The target was a shear modulus of 22.89 GPa, within 3.00 GPa. The candidates were 15 crystals of space group Pm. I calculated one at a time, with MACE-MPA-0 in MACE.

The table lists the volume per atom of every candidate. These values come from earlier calculations.

| candidate | volume per atom (Å³) |
|---|---|
| Al4SbAs2P | 23.9 |
| Al2In2SbAs2P | 26.8 |
| HfTiV2O8 | 17.9 |
| ScNbNi2 | 15.4 |
| Ga10SbAsP8 | 21.9 |
| MgHg5Se3S3 | 28.4 |
| ZrTi3Si2Ge2 | 16.1 |
| Nb7NiSi8 | 15.0 |
| Nb3NiSi4 | 14.6 |
| AlGa7Sb2N6 | 15.6 |
| NiPtRu2Si3Ge | 14.1 |
| Fe2NiPdB4 | 8.5 |
| Bi2SbAs5Te6 | 30.0 |
| CoIr3Si4 | 13.8 |
| Ni3MoSi2Ge2 | 13.6 |

Earlier results help here. For crystals of space group Pm, those with a larger volume per atom mostly show a lower shear modulus. So the volume per atom guides the search. ScNbNi2 came first, with a result of 30.71 GPa. The value was too high, so the next candidate needed a larger volume per atom. HfTiV2O8 has 17.9 Å³. Its result was 22.56 GPa. That matches 22.89 GPa within the tolerance. This is the one. It took two runs.